**Among films with (001) faces that contain germanium, a crystal with the wanted work function**

The task is to find, among 13 films with (001) faces that contain germanium, a crystal with a work function of 4.46 eV within 0.02 eV. We calculate one candidate after another with PBE, using Quantum ESPRESSO.

Earlier calculations give the mean nearest-neighbour distance of each candidate, as listed below.

| candidate | crystal structure | film | mean nearest-neighbour distance (Å) |
|---|---|---|---|
| Rh3SiGe2(001) | – | 10 Å, Si at the surface | 2.41 |
| Ge3Se2O4(001) | – | 9 Å, Se at the surface | 1.97 |
| Mo3Si4Ge2(001) | C2/m | 6.2 Å | 2.58 |
| AlRu2Ge2(001) | – | 7 Å, Ge at the surface | 2.59 |
| Ru2SiGe(001) | P2_1 | 4.8 Å | 2.45 |
| Ge(001) | Pm-3m | 8.1 Å | 2.65 |
| Rh3Ge2As(001) | – | 10 Å, As at the surface | 2.47 |
| PtGe(001) | Pnma | 9.3 Å | 2.51 |
| Ta2NbGe6(001) | C222 | 20.4 Å | 2.64 |
| WSiGe(001) | Cmcm | 11.6 Å | 2.57 |
| PdGe(001) | Pnma | 12.7 Å | 2.52 |
| Ta2NbSi3Ge3(001) | C2 | 20.1 Å | 2.61 |
| NiGe(001) | – | 9 Å, Ge at the surface | 2.36 |

Earlier results show a trend for films with (001) faces that contain germanium. When their mean nearest-neighbour distance is larger, their work function is mostly smaller, so I let this guide the choice.

Our first calculation treats Ta2NbSi3Ge3(001) and gives a work function of 4.30 eV.

With the result below the target, we turn to a smaller mean nearest-neighbour distance. The candidate Rh3Ge2As(001) has a mean nearest-neighbour distance of 2.47 Å and gives 4.89 eV.

A straight line through the last two results places the target at a mean nearest-neighbour distance of about 2.57 Å. Of the remaining candidates, WSiGe(001) comes closest (2.57 Å), and it gives 4.37 eV.

Drawing a straight line through the last two points, we find the target at a mean nearest-neighbour distance of roughly 2.55 Å. We choose PdGe(001), whose mean nearest-neighbour distance of 2.52 Å lies closest, and obtain 4.46 eV.

This matches 4.46 eV within the tolerance, so the search ends here after four runs.